Adjusting the volume per atom of Sc4Ga3BN8 (Pm) by varying the pressure

We wish to determine the pressure that brings the volume per atom of Sc4Ga3BN8 (Pm) to 12.266 Å³, to within 0.020 Å³. The calculations are made in VASP with PBE. The available settings are limited to 0, 1.5, 3 and 6 GPa, and the answer must be sought among these.

A first calculation is made at 0 GPa. The result is 12.406 Å³. Our result is too high, and we use what is known to decide the next step. As pressure lowers the volume per atom, the appropriate setting is 3 GPa. With it we obtain 12.150 Å³. A linear estimate from the last two runs places the target near 1.6 GPa. The closest setting we can use is 1.5 GPa, and there the result is 12.274 Å³. With this result the target is met within the tolerance. In total the search required three runs.